For Zr3TiPt4Si4 (Pm), the density should reach 10.25 g/cm³, within 0.02 g/cm³. The biaxial strain in the (001) plane needed is found with PET-MAD-S 1.6 in UPET. Calculations are available only at -1, 0, +1 and +2 %.

The first result, at 0 %, is 10.50 g/cm³. The value so far is too high. Since stretching a crystal usually lowers its density, the next setting is +2 %, which gives 10.24 g/cm³. The result is within the tolerance, and no further run is needed. Interpolating between the runs gives about +1.92 % for exactly 10.25 g/cm³.